# Screening crystals that contain fluorine for a given effective hole mass

This section identifies which of 8 crystals that contain fluorine reaches an effective hole mass of 1.345 mₑ to within 0.050 mₑ. Each candidate is calculated in turn with LDA in GPAW. The crystal structures had been relaxed with rev-vdW-DF2 before these calculations.

Earlier calculations provide the band gap of each candidate, listed as follows.

| candidate | structure | band gap (eV) |
|---|---|---|
| BaSn2PbF8 | C2/m | 3.838 |
| CdSnF4 | R-3m | 2.055 |
| BaGeF4 | P4/nmm | 3.821 |
| SiSnS2F2 | Pmn2_1 | 1.069 |
| SrSnF4 | P4/nmm | 3.393 |
| GeSnF4 | P4/nmm | 2.735 |
| GeF2 | P2_12_12_1 | 3.917 |
| SiPbS2F2 | Pmn2_1 | 1.500 |

The choice of candidates follows a trend from earlier results for crystals that contain fluorine: a larger band gap mostly comes with a larger effective hole mass.

For GeSnF4, the first candidate, the effective hole mass comes out as 1.637 mₑ.

Since the result exceeds the target, the next candidate has a smaller band gap. This is CdSnF4 (2.055 eV), which gives 2.705 mₑ.

The result for CdSnF4 does not follow the expected trend and moves away from the target. The band gap is therefore not the sole influence, and further candidates are calculated. To lower the result, we select SiSnS2F2, with a smaller band gap of 1.069 eV. Its value is 1.159 mₑ.

Drawing a straight line through the last two points gives a band gap of about 1.188 eV for the target. SiPbS2F2, with 1.500 eV, is the nearest of those left and gives 1.353 mₑ.

This crystal is therefore the one sought, found after four runs.